This search looks for the biaxial strain in the (0001) plane that gives Ti4CdSnC2 (P-6m2) a volume per atom of 14.76 Å³, within 0.04 Å³. Each run is a calculation with PET-OMAD-S in UPET. Runs were possible at a fixed set of values, namely -1.2, 0, +1.2 and +2.4 %.

We start at 0 %. The result is 14.55 Å³. The value stands too low at this point. Because stretching a crystal usually gives it more volume, the right move is clear. The search goes to +1.2 %. There it finds 14.77 Å³. It lies within the tolerance of the target. No further run is needed. Interpolating between the calculated points gives about +1.15 % for exactly 14.76 Å³.